This section finds the biaxial strain in the (100) plane at which Ba3Cd2As4 (C2/m) has a density of 5.578 g/cm³, within 0.008 g/cm³. The runs use PBE in GPAW 26.7.0. The calculations cover only the settings -1, -0.5, 0, +0.5 and +1 %.

The first run, at +0.5 %, gives 5.614 g/cm³. The next run uses +1 % and gives 5.573 g/cm³. This choice follows from the last result, which was too high, and from the fact that stretching a crystal usually lowers its density. That is within the tolerance, so no further run is needed. Between the runs, an interpolation gives +0.939 % as the setting for exactly 5.578 g/cm³.